Finding the strain along [0001] under uniaxial stress at which GeTe (R3m) has the desired c-axis lattice thermal conductivity at 300 K

For GeTe (R3m), the strain along [0001] under uniaxial stress is sought at which the c-axis lattice thermal conductivity at 300 K equals 2.4 W/(m K) to within 0.1 W/(m K). The calculations use PET-MAD-S 1.6 in UPET. Runs can be carried out at the following settings only: 0, +1.2, +2.4 and +3.6 %.

The search begins at +2.4 %, with a result of 2.1 W/(m K). Too low. With one run only, the direction is unclear, and a second run at +1.2 % is made. It yields 2.4 W/(m K). This value meets the tolerance, and no further runs are needed.